Selecting from crystals of four elements by effective hole mass

Task: among 10 crystals of four elements, identify one whose effective hole mass is 0.744 mₑ to within 0.040 mₑ. The effective hole mass is obtained with PBE calculations in the unnamed plane-wave code, one crystal at a time. We begin with the band gap of each candidate, known from earlier calculations.

```
candidate     structure  band gap (eV)
MgBe3Te2S2          R3m            1.8
Ga5InAs3P3         P31m            0.4
ZnGeAsP      I2_12_12_1            0.6
Al2Ga3BP6            Cm            1.2
Mg2Pb2TeSe3        P3m1            1.5
NbCu3SeS3           R3m            1.6
La2YSc3O9        P4/mmm            2.6
YSc4AlN6             C2            0.3
MgCdSn2O6            R3            1.6
GaInHgTe4           I-4            0.6
```

Earlier results suggest that, for crystals of four elements, a larger band gap usually comes with a larger effective hole mass, so we choose accordingly.

Candidate 1 is Al2Ga3BP6, with an effective hole mass of 0.277 mₑ.

The result is too low, so a crystal with a larger band gap comes next: MgBe3Te2S2, with a band gap of 1.8 eV. It gives 0.385 mₑ.

Too low. We therefore take La2YSc3O9, whose band gap is larger (2.6 eV), and obtain 0.733 mₑ.

That is close enough to the target, so this crystal is the answer.